### Finding a target band gap among crystals that contain arsenic

Using r2SCAN in GPAW, we calculate the band gap of 14 crystals that contain arsenic one at a time until one reaches 5.89 eV, within 0.06 eV. PBEsol supplies the relaxed structures on which these calculations rest.

The table lists the mean atomic mass of each candidate, which we already know.

| candidate | structure | mean atomic mass (u) |
|---|---|---|
| Ga3In3AsP5 | Cm | 65 |
| In4SbAs2P | I-4 | 95 |
| KAsF6 | R-3m | 29 |
| AlGaInAs3 | Cm | 73 |
| NbVAsP | Imm2 | 62 |
| Mg3AsP | Cmme | 36 |
| Ga4SbAs3 | P-43m | 78 |
| Al6Sb2As3P | Cm | 55 |
| GaIn2As2P | P3m1 | 80 |
| CoAs | Pnma | 67 |
| AlGaBAs3 | P3m1 | 55 |
| Ga3As2N | Cmc2_1 | 62 |
| GaSb2As3 | P3m1 | 90 |
| In6AsP5 | P3m1 | 77 |

Earlier results on crystals that contain arsenic point to a trend: where the mean atomic mass is higher, the band gap is mostly smaller. This trend guides the choice.

1. We begin the search with Mg3AsP and obtain 0.82 eV.
2. The result falls short, so we pick KAsF6, whose mean atomic mass is lower at 29 u. We obtain 5.89 eV.

So this is the crystal we want. The search takes two runs in total.